Among 11 crystals that contain niobium, the goal is a transverse speed of sound of 3.57 km/s, within 0.06 km/s. Candidates are calculated individually with LDA using VASP.

The table below lists the mean atomic mass of each candidate, which is known in advance.

```
candidate,structure,mean atomic mass (u)
NbAs,I4_1md,84
SrNbSO2,P4/mmm,49
BaNbSO2,P4/mmm,59
NaNbSeS,P-6m2,57
TaNbN2,P-6m2,75
K2TaNbSe6,P4/mmm,83
Nb2Cr2CN,P4mm,53
NbAlPb2O6,P4/mmm,63
NbAlO4,Cmmm,31
K2TaNbS6,P4/mmm,54
K2TaNbO6,P4/mmm,45
```

Earlier results show that, for crystals that contain niobium, those with a higher mean atomic mass mostly have a lower transverse speed of sound. The choice of candidates follows this.

1. First up is K2TaNbSe6, and its transverse speed of sound is 2.42 km/s.
2. This is too low. Going to a lower mean atomic mass leads to BaNbSO2, at 59 u, which gives 3.50 km/s.
3. A linear estimate based on the last two results points to a mean atomic mass of around 57 u. I took NaNbSeS, whose mean atomic mass of 57 u is closest, and got 3.14 km/s.
4. The result for NaNbSeS moved away from the target, against the rule of thumb, so the mean atomic mass is not the only thing that matters here. Since the result is too low, I moved to a crystal with a lower mean atomic mass, namely SrNbSO2 (49 u), which gives 3.59 km/s.

This crystal matches the target within tolerance, which ends the search.